For BeSO4 (I-4) I look for the strain along [110] under uniaxial stress that brings the volume per atom to 11.345 Å³, give or take 0.010 Å³, using PBE+D3(BJ) in Quantum ESPRESSO. The settings available to me are -3, -2, -1 and 0 %, and no others.

I start at 0 %, which gives 11.624 Å³. The value so far is too high. Since stretching a crystal usually gives it more volume, I moved to −2 %, which gives 11.441 Å³. Drawing a straight line through the last two results, I expect the target near −3.0 %. I run the closest setting, −3 %, and get 11.350 Å³. That is inside the tolerance, and I need no further runs.

For reference, here are all the runs, in the order I ran them.

| strain (%) | volume per atom (Å³) |
|---|---|
| 0 | 11.624 |
| −2 | 11.441 |
| −3 | 11.350 |